Finding the biaxial strain in the (0001) plane at which Al3As2P (P3m1) has a desired volume per atom

Calculations with WC in GPAW 26.7.0 were used to locate the biaxial strain in the (0001) plane at which the volume per atom of Al3As2P (P3m1) came to 22.19 Å³, within 0.03 Å³. Only the settings 0, +0.5, +1 and +1.5 % were available for the calculations.

The search began at 0 %, which gave 22.09 Å³. The result was too low, so the next setting was taken on the side indicated by the relation that stretching a crystal usually gives it more volume. +1 % was then calculated, giving 22.41 Å³. A straight line through the last two runs reached the target at about +0.31 %. The nearest available setting, +0.5 %, gave 22.25 Å³. Although the target of 22.19 Å³ lay between the results for the neighbouring settings 0 % and +0.5 %, neither was within the tolerance, and the search therefore found no suitable setting. The best result was 22.25 Å³, for +0.5 %. Interpolating linearly between the two gave an estimate of about +0.31 %.